**Selecting a crystal from crystals of space group Fd-3m by its elastic constant C12**

The task is to find, among 14 crystals of space group Fd-3m, a crystal with an elastic constant C12 of 33.0 GPa to within 6.0 GPa. Each candidate is calculated in turn with SevenNet-0 in SevenNet. The table below gives the volume per atom of each candidate, taken from earlier calculations.

<table>
<tr><th>candidate</th><th>volume per atom (Å³)</th></tr>
<tr><td>Os2Sb2O7</td><td>12.177</td></tr>
<tr><td>Lu2Zr2O7</td><td>13.005</td></tr>
<tr><td>In2Os2O7</td><td>11.917</td></tr>
<tr><td>Sc2Zr2O7</td><td>12.479</td></tr>
<tr><td>Ge3As4</td><td>23.009</td></tr>
<tr><td>Hf2Sb2O7</td><td>13.604</td></tr>
<tr><td>Sc2Os2O7</td><td>11.252</td></tr>
<tr><td>Y2Si2O7</td><td>10.370</td></tr>
<tr><td>Lu2Hf2O7</td><td>12.741</td></tr>
<tr><td>V2C</td><td>10.923</td></tr>
<tr><td>CsMo2Se6</td><td>31.371</td></tr>
<tr><td>Ti2Sb2O7</td><td>12.261</td></tr>
<tr><td>Sn2Sb2O7</td><td>13.624</td></tr>
<tr><td>CsSb2Se6</td><td>33.094</td></tr>
</table>

Among crystals of space group Fd-3m, a larger volume per atom has mostly gone with a lower elastic constant C12 in earlier results, which helped direct the search. We begin with Lu2Hf2O7, which gives 104.2 GPa. To bring the result down, we choose a crystal with a larger volume per atom, Ge3As4 at 23.009 Å³, which gives 65.7 GPa. The straight line through the last two points reaches the target at a volume per atom near 31.730 Å³, and CsMo2Se6, whose volume per atom of 31.371 Å³ is closest among those left, yields 29.8 GPa. That places it within the tolerance, and the search concludes after three runs.